The aim is to identify, among 10 crystals that contain tin, one with a formation energy of -2.5704 eV/atom within 0.1000 eV/atom. The candidates are calculated one after the other with r2SCAN+D3(BJ) in the unnamed plane-wave code. The volume per atom of each candidate is known from earlier calculations and is listed in the table below.

```
candidate   structure  volume per atom (Å³)
Hf3SnO8          Immm                  12.4
TiSnO4         I4_1md                  11.2
HfSn3Se2S6       C2/m                  23.8
MgSn5O6          Pmm2                  17.2
Sn3Se4S2         C2/m                  25.3
TiSn3SeS7          Cm                  22.7
HfSnSe2S2        P3m1                  24.2
Sn6As3P          R-3m                  29.6
Hf3SnSe2S6       C2/m                  23.5
InAg6Sn        P4/mmm                  18.2
```

Earlier results for crystals that contain tin show that those with a larger volume per atom mostly have a higher formation energy. This is used to guide the choice of candidates.

1. The first candidate is HfSnSe2S2, for which a formation energy of -1.1134 eV/atom is obtained.
2. A crystal with a smaller volume per atom is needed because the last value is too high. The choice falls on InAg6Sn (volume per atom 18.2 Å³), which gives -0.0027 eV/atom.
3. The result obtained for InAg6Sn does not follow the expected trend and moves away from the target. Hence the volume per atom is not all that counts, and additional candidates are calculated. Since the value exceeds the target, a candidate with a smaller volume per atom is chosen, namely TiSnO4 (11.2 Å³). The calculation yields -2.5896 eV/atom.

With this, the crystal that was sought has been found.